The aim is the biaxial strain in the (010) plane at which VW2CN2 (Cm) has a volume per atom of 9.807 Å³, within 0.040 Å³. Runs with PET-MAD-S 1.6 in UPET are used to find it. The available settings are limited to -3, -1.5, 0, +1.5 and +3 %.

At -1.5 %, the first result is 9.588 Å³.

It is known that stretching a crystal usually gives it more volume. The value so far being too low, 0 % was chosen next and gave 9.787 Å³. This lies within the tolerance of the target, so the search ends.